For FeP (Pnma), the question is which biaxial strain in the (001) plane gives a mean nearest-neighbour distance of 2.2299 Å, to within 0.0008 Å. It is answered with PET-OMat-S calculations in UPET 0.3.1. The available settings are limited to -1.5, -1, -0.5 and 0 %.

Starting at 0 % gives 2.2323 Å.

With the result too high and given that stretching a crystal usually moves its atoms apart, the search moves to -1 %: 2.2244 Å.

A linear estimate from the last two runs puts the target near -0.30 %. The closest setting available, -0.5 %, gives 2.2285 Å.

The target of 2.2299 Å sits between the results for -0.5 % and 0 %, two neighbouring settings, and neither is close enough. -0.5 % gives the nearer value, 2.2285 Å. A linear fit between the two suggests about -0.32 %.